## Crystals that contain germanium screened for a target band gap

Which of the 16 crystals that contain germanium reaches a band gap of 0.769 eV, within 0.040 eV? The candidates are calculated in turn with GLLB-SC, using GPAW 26.7.0. The calculations use structures that had previously been relaxed with r2SCAN+rVV10. The mean atomic mass is already known for each candidate and is listed below.

```
candidate    structure  mean atomic mass (u)
Ge2Sn2Te3Se         Pm                105.56
Ge4Se3S             Pm                 69.94
ScGe2SbSe5        P3m1                 78.54
GeO             P4/nmm                 44.31
Pd2SiGeS6           Cm                 50.59
Ge2TeSe         P2_1/m                 87.96
InGeTe3          P-31m                114.05
GeH              P-3m1                 36.82
Ge2SeS          Pmc2_1                 64.07
Ge4Te3Se        Pmc2_1                 94.04
ScGe2SbTe5        P3m1                105.55
Ge2TeSe         Pmc2_1                 87.96
Ge4Te3S             Pm                 88.17
Ge3PbSe4            Pm                 92.62
Ge7SnSe8            Cm                 78.68
Ge2SeS              Pm                 64.07
```

Among crystals that contain germanium, a higher mean atomic mass has mostly been found together with a smaller band gap in earlier results. The search makes use of this. Starting with Ge2SeS (Pm), the band gap is found to be 1.703 eV. Since the value lies above the target, ScGe2SbTe5 follows, with its higher mean atomic mass of 105.55 u. It yields 0.783 eV. Since this is within the tolerance, this crystal is the one that was looked for.